Calculations with SCAN in VASP are carried out at several settings of thickness of a film with (100) faces in order to determine where the band gap of RbLiSe (P4/nmm) reaches 2.691 eV, within 0.020 eV. All calculations were performed on structures that had been relaxed beforehand with PBEsol. Runs can be carried out at 6.8, 11.4, 16 and 20.5 Å only.

A first calculation is carried out at 20.5 Å. It gives 2.721 eV. With the first run placed at the limit of the range and its value above the target, the choice of direction is fixed. The workflow proceeds to 16 Å, for which the result is 2.680 eV. The result matches the target within the tolerance, and the workflow stops after two runs.